### Determining the pressure needed for a given minimum direct gap of SiGe (zinc blende)

This section shows how the pressure needed for a minimum direct gap of 2.537 eV in SiGe (zinc blende) can be found by calculation. We accept a deviation of 0.010 eV and use mBJ in VASP. All structures had been relaxed beforehand, using PBEsol. The available settings are limited to 0, 0.5, 1, 1.5 and 2 GPa, and the answer must be sought among these.

A first calculation is made at 0 GPa. The result is 2.350 eV. With the first run at an end of the range and its result too low, the remaining candidates lie on one side. 1 GPa is run next and gives 2.475 eV. The last two runs define a straight line, which crosses the target at approximately 1.50 GPa. At the nearest available setting, 1.5 GPa, we obtain 2.536 eV. The value agrees with the target of 2.537 eV within the tolerance, which concludes the search after three runs.